## Finding the biaxial strain in the (0001) plane that gives MgZnCdS3 (P3m1) a target mean nearest-neighbour distance

At which biaxial strain in the (0001) plane does the mean nearest-neighbour distance of MgZnCdS3 (P3m1) reach 2.4216 Å, within 0.0020 Å? I answer this with PBE calculations in GPAW 26.7.0. I can give results for -1.2, 0, +1.2 and +2.4 % only, since these are the settings at which runs are possible.

At 0 %, the first result is 2.4269 Å. The value so far is too high. Since stretching a crystal usually moves its atoms apart, I moved to −1.2 %, which gave 2.4171 Å. Between −1.2 % and 0 % there is no further setting to try, and the target of 2.4216 Å lies between their results. Neither result is within the tolerance, so I report the closer one, −1.2 %, with 2.4171 Å. Linear interpolation suggests the target would be reached at about −0.6 %.